The task was to find, by calculation with PET-OMat-S in UPET, the share of Mn replaced by Nb at which Mn3Ge (Pm-3n) has a Young's modulus of 219 GPa within 3 GPa. Keep in mind that we can run it at 0, 66.7, 83.3 and 100 %, and at no other setting.

I started at 100 %, which gave 167 GPa. Next comes 83.3 %, with a result of 189 GPa. The reason for this choice is that the first run, at an end of the available settings, gave a value that was too low, which leaves only one side open. Going by a straight line through the last two points, the target should be reached near 61 %. The nearest available setting, 66.7 %, gave 195 GPa. A straight line through the last two runs reaches the target at about 0 %. The nearest setting available is 0 %, which gave 218 GPa. This result is close enough to 219 GPa, so no further runs are needed. The search took four runs in total.

The runs described so far are listed below in the order they were made.

```
share replaced (%)  Young's modulus (GPa)
100                                   167
83.3                                  189
66.7                                  195
0                                     218
```